Screening crystals that contain bismuth by effective hole mass

The effective hole mass should be 1.2 mₑ, within 0.1 mₑ. Candidates: 12 crystals that contain bismuth, calculated in turn with PBE in GPAW 26.7.0. Each candidate's band gap is already known from earlier calculations, as listed below.

| candidate | structure | band gap (eV) |
|---|---|---|
| Ca2Mg4Bi3Sb | Cm | 0.74 |
| K8Ag2Au2Bi3Sb | Cm | 0.95 |
| ScBiTeO2 | I4mm | 0.59 |
| ZrCoBi | half-Heusler | 1.00 |
| Ca2Mg4Bi3P | Cm | 0.50 |
| Ca2Mg4Bi3As | Cm | 0.49 |
| Cs4Ag2BiSb | Amm2 | 0.93 |
| KBiO2 | R-3m | 0.90 |
| K6BiSbS8 | Cm | 1.27 |
| KTi2BiO6 | Amm2 | 2.56 |
| NaBiBr2F2 | P4mm | 1.54 |
| K3BiS4 | Cmc2_1 | 1.22 |

In earlier results for crystals that contain bismuth, band gap and effective hole mass mostly rise together: a larger band gap goes with a larger effective hole mass. The next candidate is chosen on that basis.

The search starts at K3BiS4, which gives an effective hole mass of 1.4 mₑ.

Too high, so a crystal with a smaller band gap is next: ZrCoBi (band gap 1.00 eV). It gives 1.2 mₑ.

The result is close enough to 1.2 mₑ, and the search ends with this crystal.